At which share of Mo replaced by Ag does the density of states near the Fermi level of NbWMo (P3m1) come to 0.619 states/eV per atom, within 0.006 states/eV per atom? This is determined here with rSCAN calculations carried out in VASP. The crystal structures used here had been relaxed beforehand with r2SCAN. It should be kept in mind that the runs are restricted to the settings 0, 11.11, 16.67 and 25 %.

Starting at 16.67 %, the calculation returns 0.633 states/eV per atom. With the value above the target and only one run available, it is not clear in which direction to proceed, so the setting is tried at 0 % as well. This gives 0.488 states/eV per atom. The target is enclosed by the runs at 0 % and 16.67 %. A calculation at 11.11 %, which lies between them, gives 0.604 states/eV per atom. The search ends without a setting that meets the target of 0.619 states/eV per atom. It lies between the results of 11.11 % and 16.67 %, two neighbouring settings, and neither is close enough. The nearer one is 16.67 %, which gives 0.633 states/eV per atom. Joining the two results by a straight line, one would expect to reach the target at about 14.0 %.